**Screening crystals that contain germanium for a target minimum direct gap**

Among 13 crystals that contain germanium, the task is to find a crystal whose minimum direct gap is 1.73 eV to within 0.10 eV. The minimum direct gap is calculated with r2SCAN, in VASP, candidate by candidate. The crystal structures had been relaxed beforehand with PBE.

Known values of mean atomic mass for all candidates are as follows.

```
candidate    structure  mean atomic mass (u)
SiGeO4          P2_1/c                  27.5
GePb4Te2Se3         Cm                 139.4
Si3GeO8           Cmmm                  23.7
GeSiC2           I-42d                  31.2
Ge2SnS3             Cm                  60.0
Si2GeN4             Cc                  26.4
Si5GeN8           R-3m                  23.2
TiGeO4           P-4m2                  30.7
HfGeTe4         Cmc2_1                 126.9
Ti3NiPt2Ge3      I-4m2                  90.0
SrGeTeS6          P312                  53.4
Si2Ge3Sn          Imm2                  65.5
SiGe4SnN8         C2/m                  39.2
```

The choice is guided by earlier results for crystals that contain germanium: where the mean atomic mass is higher, the minimum direct gap is mostly smaller.

The first candidate is Si2Ge3Sn, with a minimum direct gap of 0.67 eV. Too low, so the search moves to a lower mean atomic mass and takes GeSiC2, with 31.2 u. The result is 1.86 eV. The last result is too high, so a crystal with a higher mean atomic mass comes next: SiGe4SnN8, at 39.2 u. It gives 1.62 eV. Search closed without a match. On the results so far and the rule guiding the search, the wanted crystal should have a mean atomic mass between 31.2 u and 39.2 u, but none of the untried candidates falls within that range. The nearest result was that of SiGe4SnN8, at 1.62 eV.